I want the strain along [110] under uniaxial stress that brings the minimum optical phonon frequency of TeO2 (P4_12_12) to 62.24 cm⁻¹, within 0.50 cm⁻¹, and I find it through PBEsol calculations in VASP. The workflow only runs at a fixed set of settings, so I can choose among -3.6, -2.4, -1.2 and 0 % and no other values.

The run at -2.4 % comes first and gives 58.25 cm⁻¹. Since the result is too low and one point does not show the direction, I add a run at -3.6 %. It yields 53.15 cm⁻¹. From the last two runs, a linear estimate gives roughly -1.5 %. I use -1.2 %, as close as the settings allow, and get 62.32 cm⁻¹. The value is within the tolerance, which completes the search in three runs.